## Looking for a crystal with a chosen formation energy among crystals that contain phosphorus

I tried to identify which of 12 crystals that contain phosphorus has a formation energy matching -0.285 eV/atom within 0.010 eV/atom. For this I ran PET-OMAD-S+D3(BJ) calculations in UPET 0.3.1, one candidate at a time.

I started from the known mean atomic mass of the candidates, listed below.

| candidate | mean atomic mass (u) |
|---|---|
| AlBPN (P-6m2) | 21 |
| Al4Ga2AsP5 (Cm) | 40 |
| AlInAsP (I2_12_12_1) | 62 |
| Al5GaAs2P4 (Cm) | 40 |
| GaInP2 (P3m1) | 62 |
| AlGa3As3P (Amm2) | 61 |
| Al2In2SbAs2P (P1) | 73 |
| AlGaPN (P3m1) | 35 |
| AlB5P3N3 (Cm) | 18 |
| GaB3P2N2 (Pmm2) | 24 |
| In6Sb2As3P (P31m) | 99 |
| Ga3AsP2 (Imm2) | 58 |

For crystals that contain phosphorus, earlier results suggest that the formation energy is mostly higher when the mean atomic mass is higher. I used this rule to pick candidates.

The search started with AlB5P3N3, whose formation energy turned out to be -0.384 eV/atom. To bring the result up, I went to AlGaPN, which has a higher mean atomic mass (35 u). Its result was -0.554 eV/atom. For AlGaPN, the value went in the wrong direction, which shows that the mean atomic mass alone does not decide the result. I kept on with the search. To bring the result up, I went to Al2In2SbAs2P, which has a higher mean atomic mass (73 u). Its result was -0.184 eV/atom. To bring the result down, I went to Ga3AsP2, which has a lower mean atomic mass (58 u). Its result was -0.339 eV/atom. Since the result was below the target, I moved to a higher mean atomic mass and tried AlInAsP (62 u), which gave -0.285 eV/atom. So this is the crystal I was searching for, and I stopped at this point.